This entry records a search among 9 crystals that contain bismuth for one with a band gap of 1.8 eV, to within 0.1 eV. Candidates are calculated one after another using PBE in CP2K. The geometries were not relaxed in these calculations but taken from an earlier relaxation with PBEsol. The mean atomic mass is already known for every candidate and is listed below.

```
candidate          structure  mean atomic mass (u)
SrCaHg4Bi4              P2/m                176.60
LaAl2BiO6              Fm-3m                 49.78
Li7BiO6                   R3                 25.25
LiSn2BiO6                 R3                 54.93
Ga3InBi2N6              P31m                 68.83
NbBiO4                  Pnna                 60.98
NaLiBi2O6                R32                 54.39
GaBiO3      cubic perovskite                 65.34
LiHfTiBiO6                R3                 53.83
```

In earlier work on crystals that contain bismuth, crystals with a higher mean atomic mass have mostly shown a smaller band gap. The next candidate is chosen with this in mind.

1. Starting with LaAl2BiO6, the result was 2.0 eV.
2. The result exceeds the target. The next candidate is therefore LiSn2BiO6, whose mean atomic mass is higher at 54.93 u. Its result was 1.9 eV.

This identifies the crystal in question, and no further candidates were examined.